Matching a target effective hole mass within a set of crystals of space group I-4m2

Using PBEsol in VASP 6.6.1, we work through 16 crystals of space group I-4m2, one at a time, in search of an effective hole mass of 1.340 mₑ within 0.090 mₑ.

The table below collects the minimum direct gap of every candidate from earlier calculations.

| candidate | minimum direct gap (eV) |
|---|---|
| NbGaO4 | 2.080 |
| Zn2HgS3 | 0.885 |
| AlGa4P5 | 1.445 |
| Cd5Te4Se | 0.526 |
| YGa2N3 | 1.619 |
| AlGa2As3 | 0.828 |
| BaSrCu4O4 | 1.586 |
| Cd7Se2S5 | 0.780 |
| Ga2BP3 | 0.567 |
| LuScTa2O8 | 3.958 |
| MgCd4S5 | 1.346 |
| HfTiSiSnO8 | 2.810 |
| Zn4CdS5 | 1.729 |
| Ga5As4P | 0.670 |
| CsGaF4 | 5.650 |
| ZrHfGe2O8 | 4.236 |

The choice follows a trend from earlier results for crystals of space group I-4m2: where the minimum direct gap is larger, the effective hole mass is mostly larger as well.

We calculate Ga5As4P first and obtain 0.098 mₑ.

To bring the result up, we take a crystal with a larger minimum direct gap, namely NbGaO4 at 2.080 eV. Its result is 1.226 mₑ.

We continue with LuScTa2O8, whose minimum direct gap is larger at 3.958 eV, because the last result is too low. This yields 1.484 mₑ.

A straight line through the last two results puts the target at a minimum direct gap of about 2.910 eV. Of the remaining candidates, HfTiSiSnO8 comes closest, with 2.810 eV, and gives 1.413 mₑ.

The result matches the target within the tolerance, which identifies this crystal as the one sought.